This search looked for an ionisation energy of 5.170 eV, within 0.070 eV, among 10 sheets that contain platinum. The ionisation energy was computed candidate by candidate with HSE06 in VASP. The geometries came from an earlier relaxation with PBE. Values of band gap for all candidates were available from earlier calculations and are tabulated below.

| candidate | band gap (eV) |
|---|---|
| PtTe2 | 1.1 |
| Zr2PtSnSe8 | 0.9 |
| PtSnSe3S | 1.5 |
| ZrPtSe4 | 0.8 |
| PtSn2S6 | 2.4 |
| Zr2PtSnS8 | 1.7 |
| PtSnSe4 | 1.6 |
| PtSe2 | 1.9 |
| Pt3Se4S2 | 2.1 |
| PtSnTe4 | 0.4 |

For sheets that contain platinum, earlier results indicated that the ionisation energy was mostly higher when the band gap was larger. Candidates were picked on that basis.

For PtSe2, the first candidate, the result was 6.234 eV.

The result lay above the target. The next candidate, Zr2PtSnSe8, had a smaller band gap (0.9 eV) and gave 6.122 eV.

Too high. A smaller band gap was sought, and PtSnTe4, at 0.4 eV, gave 5.235 eV.

With this result inside the tolerance, the crystal was identified and no further candidates were examined. The search used three runs.